This section determines the pressure at which the lattice parameter b of SiGe2C (Pmm2) reaches 3.7670 Å, within 0.0060 Å, using PBEsol calculations in GPAW 26.7.0. Calculations are available only at the settings 0, 3, 6, 9 and 12 GPa.

The search begins at 0 GPa, where the result is 3.8010 Å. Physical reasoning fixes the next step. The present value is too high, and pressure usually shortens the lattice parameters, so the search continues with 6 GPa, giving 3.7343 Å. Following a straight line through the two latest results leads to about 3.1 GPa. The nearest setting, 3 GPa, produces 3.7661 Å. The target of 3.7670 Å is thereby met within the tolerance, and the search ends after three runs.